Which pressure brings the lattice parameter c of TiAl2Bi3O9 (P4/mmm) to 11.468 Å, within 0.010 Å? MACE-MPA-0 calculations in MACE are made at several settings to find out. Runs are available only at 0, 4, 8 and 12 GPa.

The search starts at 0 GPa, which gives 11.567 Å. It is known that pressure usually shortens the lattice parameters. The value so far being too high, 8 GPa was chosen next and gave 11.387 Å. A linear estimate from the last two results puts the target near 4.4 GPa. The closest setting is 4 GPa, which gives 11.474 Å. This is within the tolerance. The search ends after three runs.